Share of Ti replaced by Sn as a means of setting the band gap of TiSiO4 (P2)

Calculations with HSEsol, run in the unnamed plane-wave code, are used to locate the share of Ti replaced by Sn at which the band gap of TiSiO4 (P2) comes to 4.4 eV, with a tolerance of 0.1 eV. Before these calculations, all structures were relaxed with PBEsol. Calculations are available at 0, 33.3, 66.7 and 100 % and at no other settings.

The first run, at 66.7 %, gives 5.1 eV. This is too high. Since a single run does not show in which direction to move, a second run is made at 100 %. It gives 4.4 eV. The target of 4.4 eV is thereby met within the tolerance, after two runs in all.